The thickness of a film with (001) faces at which TiO2 (I4_1/amd) attains a prescribed electron affinity

We search for the thickness of a film with (001) faces that gives TiO2 (I4_1/amd) an electron affinity of 4.79 eV within 0.01 eV. The electron affinity is calculated with PBEsol in Quantum ESPRESSO. Only the settings 4.8, 7.2, 9.6 and 12 Å are available for calculation.

Starting at 7.2 Å, the result is 4.68 eV.
Too low a value results. A second run at 4.8 Å is made to find the direction and gives 4.33 eV.
The result moved away from the target. A run on the other side, at 9.6 Å, gives 4.76 eV.
The last step moved toward the target without reaching it. Going further, the run at 12 Å gives 4.79 eV.
The deviation from 4.79 eV is within the tolerance. In total, the search took four runs.